At which biaxial strain in the (001) plane does the mean nearest-neighbour distance of LuInAu2 (Heusler) come to 2.994 Å, within 0.001 Å? We answer this with SevenNet-l3i5 calculations in SevenNet. Runs are available at -3, -1.5, 0, +1.5 and +3 % and at no other setting.

A first calculation at 0 % gives 2.999 Å. With the value too high, the study turns to the side that the physics favours, because stretching a crystal usually moves its atoms apart. It runs -1.5 % and obtains 2.994 Å. The value is close enough to the target, so the search concludes after two runs.